# Determination of the biaxial strain in the (010) plane at which MgGeO3 (Cmcm) attains a given density

For MgGeO3 (Cmcm), the density depends on the biaxial strain in the (010) plane. The aim is to find the setting that gives 5.17 g/cm³ within a tolerance of 0.02 g/cm³, and PET-MAD-S 1.6+D3(BJ) calculations in UPET are used for this. Only a limited set of settings is available for the calculations, namely -2, -1, 0, +1 and +2 %.

The first run, at +1 %, gives 5.26 g/cm³. The next setting is fixed by the observation that stretching a crystal usually lowers its density. As the present value is too high, the run is made at +2 %. It gives 5.18 g/cm³. The target of 5.17 g/cm³ is thus met within the tolerance, and the search is complete after two runs.